Step by step: reaching a chosen density in TaNbCN (P4/mmm) by changing the biaxial strain in the (001) plane

At which biaxial strain in the (001) plane does the density of TaNbCN (P4/mmm) reach 11.9 g/cm³, within 0.1 g/cm³? We answer this with calculations using r2SCAN in GPAW 26.7.0. Runs are available at -2.4, -1.2, 0, +1.2 and +2.4 % and at no other settings.

A first calculation at 0 % yields 11.4 g/cm³.

The value so far is too low. We know that stretching a crystal usually lowers its density, so the next setting to try is −1.2 %. It gives 11.6 g/cm³.

The straight line through our last two points crosses the target near −3.0 %. Running at −2.4 %, the closest setting, gives 11.9 g/cm³.

This is within the tolerance of the target, so the search ends here after three runs.

To close this part, the following table gathers all the runs in the order they were carried out.

```json
[
  {"strain (%)": 0, "density (g/cm³)": 11.4},
  {"strain (%)": -1.2, "density (g/cm³)": 11.6},
  {"strain (%)": -2.4, "density (g/cm³)": 11.9}
]
```